# A target transverse speed of sound among crystals of space group Pmmm

Calculations with PET-OMat-S in UPET search 9 crystals of space group Pmmm for a transverse speed of sound of 1.331 km/s, within 0.080 km/s. One candidate is calculated at a time. The mean nearest-neighbour distance of every candidate is known from earlier calculations. It is listed in the following table.

| candidate | mean nearest-neighbour distance (Å) |
|---|---|
| Co3Pd | 2.449 |
| Ta3Nb4W | 2.836 |
| NbV3Si4 | 2.527 |
| Co3Ni2IrRu2 | 2.542 |
| Zr5CrN6 | 2.237 |
| Ta2Co3Ru3 | 2.643 |
| GaNi2Cu2Ag3 | 2.612 |
| Li5MoAsPN | 2.178 |
| Al4NiCu3 | 2.530 |

In crystals of space group Pmmm, the mean nearest-neighbour distance and the transverse speed of sound mostly move in opposite directions, as earlier results show. Those with a larger mean nearest-neighbour distance thus tend to have a lower transverse speed of sound. This guided the search.

First, Li5MoAsPN is tried. It gives a transverse speed of sound of 3.926 km/s. This is too high. A crystal with a larger mean nearest-neighbour distance is next. This is Ta3Nb4W, with a mean nearest-neighbour distance of 2.836 Å. It gives 1.386 km/s. The crystal meets the condition. The search took two runs.